**Locating the biaxial strain in the (10-10) plane at which ZnGeO3 (R3c) reached the desired strain normal to the plane**

For ZnGeO3 (R3c), the aim was to find the biaxial strain in the (10-10) plane at which the strain normal to the plane came to 1.518 %, to within 0.100 %. This was done by calculations with PBE, using VASP. Calculations could be performed at -2, -1, +1 and +2 %, and at these settings alone.

At −1 %, the first calculation yielded 0.727 %.

So far the result had been too low. It is known that a crystal that is stretched in a plane usually gets thinner across it. The search therefore moved to −2 %, and this gave 1.508 %.

With this value inside the tolerance, the search was complete after two runs.